CuInS2 (I-42d): vary pressure until the minimum direct gap is 1.428 eV (tolerance 0.009 eV). Calculated with HSE06 using VASP. Runs are available only at 0, 1.5, 3, 4.5 and 6 GPa.

Run 1, at 1.5 GPa: 1.388 eV. To see which way to go from a value that is too low, run at 0 GPa. It gives 1.333 eV. A line through the last two results gives about 2.6 GPa. Nearest setting is 3 GPa, result 1.432 eV. That meets the tolerance. No further runs needed.